For HfTiO4 (Pmn2_1), find the pressure that gives a lattice parameter c of 4.737 Å, to within 0.010 Å. You compute each setting with PBE in VASP. For this task, you pick your runs from 0, 5, 10 and 20 GPa and from nothing else.

The first run, at 5 GPa, gives 4.694 Å. So far the result is too low. We know that pressure usually shortens the lattice parameters. This tells us which side to search, and the next run uses 0 GPa, which gives 4.737 Å. With this result the search is complete.